### Finding the pressure that gives Y2ScAlO6 (P-6m2) a set mean nearest-neighbour distance

The task is to set the pressure so that the mean nearest-neighbour distance of Y2ScAlO6 (P-6m2) is 1.988 Å, give or take 0.001 Å. We use PBEsol calculations in VASP 6.6.1. Only the following settings are possible for the runs: 0, 1.5, 3 and 6 GPa.

The first result, at 0 GPa, is 2.009 Å.
The result was too high, so the setting had to change. From physics, pressure usually brings the atoms closer together. This points to 3 GPa, which gave 1.998 Å.
The last two runs give a linear estimate of about 5.7 GPa. The nearest available setting is 6 GPa. It gives 1.988 Å.
This result is within the tolerance. The search took three runs in total.

The table below lists all runs in the order they were made.

```
pressure (GPa)  mean nearest-neighbour distance (Å)
0                                             2.009
3                                             1.998
6                                             1.988
```